Among 12 crystals of two elements, one with a mean nearest-neighbour distance of 2.3852 Å, within 0.0500 Å, is sought. Candidates are calculated one at a time with rev-vdW-DF2 in CP2K 2026.2. The table lists the known mean atomic mass of every candidate.

```
candidate   structure  mean atomic mass (u)
NbO2         P4_2/mnm                    42
KF          rock salt                    29
V2W            I4/mmm                    95
CdI2             R-3m                   122
BaSe        rock salt                   108
SbTe            P-3m1                   125
HfO2         P4_2/nmc                    70
CO2              Pnma                    15
B2Te5            I4/m                    94
SrTe        rock salt                   108
WP2            I4/mcm                    82
Ir3Pb      Cu3Au type                   196
```

Earlier results for crystals of two elements show that those with a higher mean atomic mass mostly have a larger mean nearest-neighbour distance. This guides the choice.

Calculated first, SrTe gives 3.3442 Å. This is above the target. A candidate with a lower mean atomic mass should help, and NbO2 has one, at 42 u. Its result is 2.0284 Å. Through the last two results, a straight line meets the target near a mean atomic mass of 60 u. HfO2, with 70 u, is closest of those left and gives 2.0542 Å. Too low. Moving to a higher mean atomic mass, the next candidate is B2Te5 (94 u), which yields 2.4257 Å. This is the crystal that was looked for, and the search ends.